Calculations with LDA in SIESTA 5.4.2 are used to track down the pressure at which the mean nearest-neighbour distance of Ti2Ag (I4/mmm) comes to 2.758 Å, allowing a margin of 0.001 Å. Runs are available at 0, 1.5, 3 and 4.5 GPa and at no other settings.

The search begins at 1.5 GPa, where the result is 2.765 Å.
It is known that pressure usually brings the atoms closer together. Since the value found so far is too high, the search shifts accordingly to 4.5 GPa, where the result is 2.752 Å.
Fitting a straight line to the last two points puts the target near 3.1 GPa. At 3 GPa, the nearest setting available, the result is 2.758 Å.
The result sits close enough to the target to count as a hit, and the search finishes after three runs.

Here is the full set of runs, in the order in which they were performed.

| pressure (GPa) | mean nearest-neighbour distance (Å) |
|---|---|
| 1.5 | 2.765 |
| 4.5 | 2.752 |
| 3 | 2.758 |